This search covers 10 films that contain silicon. It looks for an ionisation energy of 4.9 eV, within 0.1 eV. Each run is an MS2 calculation in VASP 6.6.1 for a single candidate. The calculations used structures relaxed earlier with PBEsol.

Input data: the band gap of each candidate, from earlier calculations.

| candidate | crystal structure | film | band gap (eV) |
|---|---|---|---|
| Sr2Ca2SiGe(100) | Pmn2_1 | 9.8 Å | 0.37 |
| SiO2(001) | P4_12_12 | 8.8 Å | 3.99 |
| Ge2SiN4(010) | P2_1/m | 7.6 Å | 1.17 |
| TiSiC2(11-20) | P3m1 | 9.7 Å | 1.14 |
| SiGe(11-20) | P3m1 | 7.9 Å, H-capped | 1.59 |
| SiS2(110) | I-42d | 13.3 Å | 2.77 |
| SnSiO4(010) | Cmmm | 12.9 Å | 1.78 |
| Si2Ge(100) | C2/m | 17.5 Å, H-capped | 1.18 |
| Si3N4(0001) | P6_3/m | 7.3 Å | 2.19 |
| HfSiO4(010) | Cmmm | 16.3 Å | 1.63 |

For films that contain silicon, earlier results link the band gap to the ionisation energy. A larger band gap mostly means a higher ionisation energy. Candidates are chosen accordingly. The search starts with HfSiO4(010). The calculated ionisation energy is 7.2 eV. The value lies above the target. So the next candidate should have a smaller band gap. Sr2Ca2SiGe(100) is chosen, at 0.37 eV. Its result is 2.9 eV. By a straight line through the last two points, the target needs a band gap of about 0.96 eV. Of the remaining crystals, TiSiC2(11-20) is closest with 1.14 eV. It yields 4.3 eV. The last two results define a straight line. It reaches the target near a band gap of 1.47 eV. SiGe(11-20) is the nearest candidate left, at 1.59 eV. It gives 4.9 eV. The tolerance is met. This crystal is the result of the search.